Searching films with (10-10) faces for a target ionisation energy

Among 9 films with (10-10) faces, we looked for an ionisation energy of 4.772 eV, within 0.100 eV. The ionisation energy was computed with HSE06@PBE in GPAW for one candidate at a time. The structures used here had been relaxed with LDA.

The candidates and their band gap, taken from earlier calculations, are given below.

| candidate | crystal structure | film | band gap (eV) |
|---|---|---|---|
| GaInO3(10-10) | P6_3/mmc | 5.7 Å | 3.1 |
| SiGe3(10-10) | P6_3mc | 13.6 Å, H-capped | 1.3 |
| SiC(10-10) | P6_3mc | 5.3 Å, H-capped | 4.2 |
| AlP(10-10) | wurtzite | 16.6 Å | 2.6 |
| Mg2ZnO3(10-10) | P-3m1 | 5.1 Å | 3.7 |
| Al4SbAs3(10-10) | – | 14 Å, Sb at the surface | 1.3 |
| MgS(10-10) | P6_3mc | 6.9 Å | 4.2 |
| InP(10-10) | wurtzite | 3.6 Å | 2.5 |
| MgSn2Br6(10-10) | P-31m | 18.2 Å | 2.6 |

Earlier results for films with (10-10) faces show that those with a larger band gap mostly have a higher ionisation energy. We used this to guide the choice. The first candidate is GaInO3(10-10). Its ionisation energy is 7.580 eV. The result exceeds the target. SiGe3(10-10), with its smaller band gap of 1.3 eV, gives 4.678 eV. It is therefore the crystal we were looking for. The search took two runs.